Task: find the biaxial strain in the (001) plane at which BaO (rock salt) has a volume per atom of 20.38 Å³, give or take 0.09 Å³. Each run uses rigid-ion Morse in LAMMPS. We can only run the calculations at -2.4, -1.2, 0, +1.2 and +2.4 %.

To begin, we take 0 %. This yields 20.81 Å³. The result so far is too high. Physics gives a guide here: stretching a crystal usually gives it more volume. Following it, we choose −1.2 % and obtain 20.37 Å³. This meets the target of 20.38 Å³. We stop here.